Setting the effective electron mass of CO2 (rutile) by way of the pressure

We look for the pressure that brings the effective electron mass of CO2 (rutile) to 0.739 mₑ (tolerance 0.008 mₑ), calculating with HISS in the unnamed code. Relaxation of the structures was done separately, with HSE06+D3. Keep in mind that runs are restricted to 0, 1, 2 and 4 GPa.

The search begins at 0 GPa, with a result of 0.712 mₑ. We started at the end of the range, and the result came out too low. That leaves settings on one side only. Next is 2 GPa, which gives 0.740 mₑ. Close enough to the target of 0.739 mₑ. The search ends after two runs.